## Screening crystals that contain silver by band gap

The task is to find which of 10 crystals that contain silver has a band gap of 1.72 eV, within 0.08 eV. We calculate the band gap for one candidate at a time with HSE06@PBE in GPAW. The crystal structures had been relaxed with PBE before these calculations.

Each candidate comes with a known mean atomic mass, listed below.

| candidate | mean atomic mass (u) |
|---|---|
| KLi4Ag3S4 (P-43m) | 43.2 |
| LiAgH2 (Pmn2_1) | 29.2 |
| Cs4LiAgBi2 (C2/m) | 133.1 |
| Cs5AgSe3 (P-62m) | 112.1 |
| KAgN2O4 (Cm) | 29.9 |
| Ag2CO3 (P2_1/m) | 46.0 |
| AgAuAs2O6 (C2/c) | 55.1 |
| Ag6TeSI2 (C2) | 106.1 |
| InAgMo2O8 (I-4) | 45.2 |
| AgP2 (P2_1/c) | 56.6 |

The choice is guided by what earlier results show for crystals that contain silver: where the mean atomic mass is higher, the band gap is mostly smaller.

The first candidate is KLi4Ag3S4, and its band gap comes out as 1.99 eV. Since the result is too high, the next candidate should have a higher mean atomic mass. We take AgAuAs2O6 (55.1 u) and get 3.24 eV. The result for AgAuAs2O6 breaks the rule of thumb, a reminder that the mean atomic mass is not the only factor. The search continues. To bring the result down, we choose Cs5AgSe3, whose mean atomic mass of 112.1 u is higher. Its result is 1.72 eV. This crystal meets the target of 1.72 eV within the tolerance, so we stop after three runs.